# Searching crystals that contain indium for a target minimum direct gap

We want a crystal with a minimum direct gap of 1.4 eV, give or take 0.1 eV, from a set of 10 crystals that contain indium. Each candidate gets its own rSCAN calculation in VASP. Before the calculations, each structure was relaxed with PBEsol. Already known for all candidates is the mean atomic mass, listed below.

| candidate | structure | mean atomic mass (u) |
|---|---|---|
| Ba3In2O6 | I4/mmm | 67 |
| Ga5InP6 | Cm | 54 |
| GaInO3 | Cm | 47 |
| ScAl2InO6 | R3 | 31 |
| In3SbO6 | R3 | 56 |
| Al2Ga5InSb8 | Cm | 93 |
| Y2Sc2InN5 | I4/mmm | 45 |
| Mg2Al3InO8 | Cm | 27 |
| InTlTeSe | Ima2 | 131 |
| La2ScInO6 | P4/mmm | 53 |

Among crystals that contain indium, a higher mean atomic mass has mostly gone with a smaller minimum direct gap in earlier results. That guides the choice here.

1. The first candidate is ScAl2InO6. Its minimum direct gap comes out at 4.2 eV.
2. The last result sits above the target. Next comes Al2Ga5InSb8, with its higher mean atomic mass of 93 u, and it gives 0.3 eV.
3. Drawing a straight line through the last two results, the target should lie near a mean atomic mass of 76 u. The closest remaining candidate is Ba3In2O6 (67 u), which gave 1.9 eV.

The search stops here without a match. Going by the results so far and the rule behind the search, the crystal we want should have a mean atomic mass between 67 u and 93 u, but none of the untried candidates falls in that range. The closest result was for Ba3In2O6, at 1.9 eV.